Finding the strain along [100] under uniaxial stress at which Si2GeC5 (Cm) attains a chosen uniaxial stress

This section concerns the strain along [100] under uniaxial stress needed for the uniaxial stress of Si2GeC5 (Cm) to reach 9.48 GPa, within a tolerance of 0.90 GPa. I ran MACE-MPA-0 calculations in MACE at successive settings. Calculations can be carried out only at the following settings: -2, -1, +1 and +2 %.

The initial calculation at -1 % resulted in -4.64 GPa. The value obtained so far was too low. Since more stretching needs more tensile stress, I chose +1 % as the next setting, which gave 4.56 GPa. A linear estimate from the last two runs places the target near +2.1 %. I therefore ran at +2 %, the closest setting available, and obtained 8.93 GPa. The result agrees with the target within the tolerance, and the search was complete after three runs.

For reference, I give every run in the following table, in the order in which it was performed.

| strain (%) | uniaxial stress (GPa) |
|---|---|
| -1 | -4.64 |
| 1 | 4.56 |
| 2 | 8.93 |